**Adjustment of biaxial strain in the (001) plane for a prescribed in-plane stress of TiNb2Re (P2/m)**

Sought: the biaxial strain in the (001) plane that gives TiNb2Re (P2/m) an in-plane stress of 3.8 GPa, within 0.7 GPa. All runs were made with PBEsol in the unnamed code. No settings other than -2.4, -1.2, +1.2 and +2.4 % were considered in the calculations.

The first run, at -1.2 %, gives -3.5 GPa.

The next run used +1.2 %, which gave 3.7 GPa. This setting was chosen on the side indicated by physics, since more stretching needs more tensile stress and the preceding value was too low. The deviation from the target is within the tolerance. The search was therefore closed.